Target: a minimum direct gap of 3.080 eV (within 0.030 eV) for AlGa2InO6 (R3). The biaxial strain in the (0001) plane is varied and each setting is calculated with PBE in SIESTA 5.4.2. The geometries were relaxed with PBEsol prior to these calculations. The answer is limited to the computed settings, which are -2.4, -1.2, 0, +1.2 and +2.4 %.

The search begins at 0 % with a result of 2.869 eV.

This is too low, and one run does not show which way to go, so a second run is made at +1.2 %. It gives 2.677 eV.

By linear estimate from the last two runs, the target lies near -1.3 %. The run at -1.2 %, the closest setting available, gives 3.001 eV.

Since the last step fell short in the right direction, the search moves on to -2.4 %. The result is 3.076 eV.

This satisfies the tolerance. No more settings are tried.